To find the strain along [11-20] under uniaxial stress at which MgZnO2 (P3m1) has a volume per atom of 11.707 Å³ (within 0.010 Å³), I did a series of r2SCAN runs with VASP. The calculations can only be run at -3, -1.5, 0, +1.5 and +3 %.

Starting at +1.5 %, I obtained 11.866 Å³.

Because stretching a crystal usually gives it more volume, a value that is too high tells you which side of the range to search. I therefore went to 0 % and got 11.822 Å³.

Drawing a straight line through the last two results gives about -3.9 % for the target. The closest setting I could use was -3 %, and there the result was 11.707 Å³.

That falls within the tolerance, so no further runs were needed.